### Searching crystals of space group Cm that contain phosphorus for a target Young's modulus

The task is to find a crystal with a Young's modulus of 80.6 GPa, within 2.0 GPa, among 12 crystals of space group Cm that contain phosphorus. Calculations run one by one with MACE-MPA-0 in MACE. For each candidate, the volume per atom is already known from earlier calculations. The values are:

```
candidate,volume per atom (Å³)
Ga5As3P2,22.47
Ga2In4Sb2AsP3,27.89
AlGa3In2As5P,25.08
In4SbAsP2,29.50
Al3Sb3As4P2,24.54
Ta3NbAs6P2,17.68
Ga6P5N,18.87
AlGa5As2P4,21.70
AlGa4BP6,19.31
In6PN5,17.51
Al2Ga2SbAs2P,24.20
Ga2In4AsP5,25.17
```

The search relies on earlier results for crystals of space group Cm that contain phosphorus. In these, the Young's modulus is mostly lower where the volume per atom is larger.

Candidate 1 is In6PN5. The calculated Young's modulus is 100.8 GPa.

Too high. So the next pick has a larger volume per atom. AlGa4BP6, with 19.31 Å³, gives 105.3 GPa.

AlGa4BP6 went the wrong way. So the volume per atom alone does not decide the result. The search continues. Since the result exceeds the target, the next candidate has a larger volume per atom. This is AlGa5As2P4 (21.70 Å³), which gives 107.6 GPa.

The result for AlGa5As2P4 moved away from the target, against the rule of thumb. The volume per atom is not all that counts. The search goes on. Being too high, this points towards a larger volume per atom. The candidate Al3Sb3As4P2, with a volume per atom of 24.54 Å³, gives 56.0 GPa.

Linear estimate: volume per atom about 23.19 Å³. Closest left: Ga5As3P2, at 22.47 Å³. Value: 99.3 GPa.

Linear estimate from the last two results: volume per atom of about 23.36 Å³. Nearest remaining candidate: Al2Ga2SbAs2P, 24.20 Å³. Result: 82.6 GPa.

This is the crystal the search was for. The search ends.